The aim was a net spin moment per atom of 0.332 μB for VWO4 (P2_1/c), with a tolerance of 0.004 μB, reached by varying the biaxial strain in the (010) plane. All runs were done in VASP 6.6.1 at the PBE level. Runs were available for -1.6, -0.8, 0, +0.8 and +1.6 %, and only for these.

The first run, at +0.8 %, gave 0.402 μB. The first value exceeded the target, and a second run at -0.8 % was needed to find the direction. It gave 0.364 μB. A linear estimate from the last two runs put the target at about -2.15 %. The run was made at -1.6 %, the closest setting available, and gave 0.330 μB. The search ended here, since the result was within the tolerance.

Every run mentioned above appears in the table that follows, ordered as it was carried out.

| strain (%) | net moment per atom (μB) |
|---|---|
| 0.8 | 0.402 |
| -0.8 | 0.364 |
| -1.6 | 0.330 |